Among 12 sheets that contain oxygen, we look for one with an ionisation energy of 5.039 eV, within 0.200 eV. The ionisation energy is calculated for one candidate at a time with r2SCAN in VASP.

For each of the candidates, the mean nearest-neighbour distance is known from previous calculations:

| candidate | mean nearest-neighbour distance (Å) |
|---|---|
| CdMoSO6 | 1.7426 |
| CrClO | 2.0961 |
| SrO | 2.4712 |
| BiOF | 2.4147 |
| Cs2O | 2.8601 |
| ZnMoTeO6 | 1.8511 |
| FeClO | 2.1180 |
| GeSnO4 | 1.9549 |
| MoO3 | 1.7560 |
| Tl2O | 2.5397 |
| MgSn2O3 | 2.0453 |
| HfGeO3 | 2.0054 |

In earlier results for sheets that contain oxygen, the mean nearest-neighbour distance and the ionisation energy have mostly moved in opposite directions, so that a larger mean nearest-neighbour distance meant a lower ionisation energy. The search follows this trend. The first candidate is Cs2O, whose ionisation energy comes out at 1.669 eV. This is too low, so the next candidate should have a smaller mean nearest-neighbour distance: BiOF, with 2.4147 Å. It gives 7.153 eV. A straight line through the last two results puts the target at a mean nearest-neighbour distance of about 2.5864 Å. Of the candidates left, Tl2O comes nearest (2.5397 Å), and it gives 5.009 eV. The target of 5.039 eV has now been reached closely enough, and this crystal ends the search after three runs.